At what biaxial strain in its plane does the film height of Bi5SbS9 (single layer) reach 6.573 Å, within 0.010 Å? We answer this with PBEsol calculations in VASP. Pick from 0, +1, +2 and +3 %. Those are the only settings we can run.

The first try is at +2 %, and it gives 6.418 Å. That is too low. One run does not tell us which way to go, so we try a second setting, +1 %. It gives 6.497 Å. The linear estimate from the last two runs is about 0.0 %. The nearest setting is 0 %. There we get 6.574 Å. The search ends here, after three runs, since this result meets the target within the tolerance.